The biaxial strain in the (0001) plane at which the volume per atom of Sn3Te2Se (P-3m1) reaches 29.104 Å³ within 0.050 Å³ is sought. It is determined by PBEsol calculations with VASP 6.6.1. Results can be obtained at -1.2, 0, +1.2 and +2.4 % and at no intermediate or additional settings.

At 0 %, a value of 29.404 Å³ is obtained. It is known that stretching a crystal usually gives it more volume. With the current value too high, -1.2 % was therefore chosen next, and 29.072 Å³ was obtained. Since the target is reached within the tolerance, the search is complete.